The task is to find the pressure at which the lattice parameter a of TaVMoSi6 (P2) reaches 4.619 Å, to within 0.003 Å. Calculations with PBE in VASP 6.6.1 are used to answer it. For this study, calculations are possible at 0, 1.5, 3 and 6 GPa and at no other setting.

The first run, at 0 GPa, gives 4.672 Å. Because pressure usually shortens the lattice parameters, a value that is too high points towards 1.5 GPa. That setting is run next and yields 4.658 Å. The last two runs, joined by a straight line, point to about 5.7 GPa. The run at 6 GPa, the nearest available, gives 4.620 Å. The value falls within tolerance, which concludes the search after three runs.